At which share of Gd replaced by Y does the volume per atom of GdScO3 (Pnma) reach 12.321 Å³? We allow a tolerance of 0.010 Å³ and find the answer with HSE06 calculations in the unnamed plane-wave code. It helps to know from the start that runs are possible only at 0, 25, 50, 75 and 100 % and at no setting in between.

Our first calculation is at 75 %, and the result is 12.272 Å³. The result is lower than we want, but one run cannot tell us the direction to take. We therefore make a second run at 100 %, which gives 12.197 Å³.

If we draw a straight line through the last two results, it meets the target at roughly 59 %. We take the closest available setting, 50 %, and get 12.347 Å³. Here no available setting gives the target. The neighbouring settings 50 % and 75 % give results on either side of 12.321 Å³, yet both fall outside the tolerance. The nearest result comes from 50 %, which gives 12.347 Å³. If we draw a straight line between the two results, it meets the target at about 59 %.